Target: a Fermi velocity of 4.41 ×10⁵ m/s for HfRh3 (Cu3Au type), within 0.01 ×10⁵ m/s. Calculations with PBEsol in the unnamed code search over biaxial strain in the (001) plane. Runs can be made at -3.6, -2.4, -1.2 and 0 % and at no other settings.

Starting at 0 % gives 4.36 ×10⁵ m/s. The first run used the extreme setting and gave a value that is too low, so only settings on one side remain. The next is −2.4 %, which gives 4.44 ×10⁵ m/s. A linear estimate from the last two runs puts the target near −1.5 %. The closest setting, −1.2 %, yields 4.40 ×10⁵ m/s. That is close enough to 4.41 ×10⁵ m/s, within tolerance, so no further run is made.

Every run described, listed in order:

```
strain (%)  mean Fermi velocity (×10⁵ m/s)
0                                     4.36
−2.4                                  4.44
−1.2                                  4.40
```